### Finding the biaxial strain in the (10-10) plane at which AlInSbAs (P3m1) reaches a chosen volume per atom

The task is to find the biaxial strain in the (10-10) plane at which AlInSbAs (P3m1) has a volume per atom of 28.2 Å³, to within 0.1 Å³, using calculations with LDA in CP2K 2026.2. You are limited to the settings -0.75, 0, +0.75 and +1.5 %, and no runs can be made at values in between.

As a starting point we take 0 %, and the result is 27.9 Å³.

Since the value is too low and stretching a crystal usually gives it more volume, there is no need to test settings on the other side. The next run, at +1.5 %, produces 28.5 Å³.

A linear estimate from the last two runs puts the target at roughly +0.75 %. The nearest setting available is +0.75 %, which gives 28.2 Å³.

This lies within the tolerance of the target, so the search ends here.